Finding the strain along [010] under uniaxial stress at which Ga4In4As3P5 (Cm) reaches a target mean nearest-neighbour distance

To determine at which strain along [010] under uniaxial stress the mean nearest-neighbour distance of Ga4In4As3P5 (Cm) comes to 2.4581 Å (within 0.0005 Å), we performed a series of PBE+D3(BJ) calculations with SIESTA. Runs can be carried out only at -0.8, 0, +0.8 and +1.6 %, with no intermediate settings.

The first run, at 0 %, gives 2.4548 Å. It is known that stretching a crystal usually moves its atoms apart. As the value reached so far is too low, the search moves to the side this points to, where +1.6 % gives 2.4606 Å. From a straight line through the last two points, the target should lie at roughly +0.91 %. The run at +0.8 %, the nearest setting available, yields 2.4584 Å. With this result inside the tolerance, the search stops, having taken three runs in total.